# Finding the biaxial strain in the (001) plane that gives TiGeO4 (I-4m2) the strain normal to the plane we want

We want the biaxial strain in the (001) plane at which the strain normal to the plane of TiGeO4 (I-4m2) reaches −1.236 %, within 0.300 %, and we find it with PET-OMAD-S+D3(BJ) calculations in UPET 0.3.1. The runs are limited to -2.4, -1.2, +1.2 and +2.4 %, and nothing in between.

We begin with −2.4 %, which gives 3.060 %. Right now we are too high. Here the physics helps: a crystal that is stretched in a plane usually gets thinner across it. That points us to +1.2 %, which gives −1.401 %. Close enough: the result sits within the tolerance, so the search ends here.